The electron affinity of films that contain tellurium and the search for a target value

The aim is to find which of 9 films that contain tellurium has an electron affinity of 3.45 eV, within 0.05 eV. The electron affinity is calculated for one candidate at a time, with HSE06@PBE in GPAW 26.7.0. Each crystal structure had first been relaxed using PBE.

The band gap of each candidate is known from earlier calculations. The following table lists these values.

| candidate | crystal structure | film | band gap (eV) |
|---|---|---|---|
| AgInTe2(110) | I-42d | 4.6 Å | 2.21 |
| Zn2Cd2Hg2Te3S3(010) | – | 9 Å, S at the surface | 1.24 |
| Cd5Te3S2(110) | – | 12 Å, S at the surface | 1.40 |
| CsKTe3(110) | Cmc2_1 | 20.8 Å | 1.08 |
| Te5Se(100) | C2 | 17.5 Å | 0.71 |
| Mg3Te2Se(10-10) | P6_3mc | 3.9 Å | 3.40 |
| Ge2SnTe2Se(11-20) | P3m1 | 8.5 Å | 1.08 |
| Zn3TeSeS(010) | Cm | 6.1 Å | 2.92 |
| Al2TeC(11-20) | R3m | 5.5 Å | 0.90 |

For films that contain tellurium, earlier results link band gap and electron affinity. Those with a larger band gap mostly have a smaller electron affinity. This relation guides the choice.

1. Beginning with Mg3Te2Se(10-10), the calculated electron affinity is 2.80 eV.
2. Being below the target, this calls for a candidate with a smaller band gap. AgInTe2(110), at 2.21 eV, gives 3.69 eV.
3. The result is above the target. The next candidate, Zn3TeSeS(010), has a larger band gap of 2.92 eV and gives 3.36 eV.

The three runs did not yield a crystal that meets the target of 3.45 eV. On the basis of the results and the search rule, such a crystal would have a band gap between 2.21 eV and 2.92 eV. There is no remaining candidate in that range. The closest value obtained was 3.36 eV, for Zn3TeSeS(010).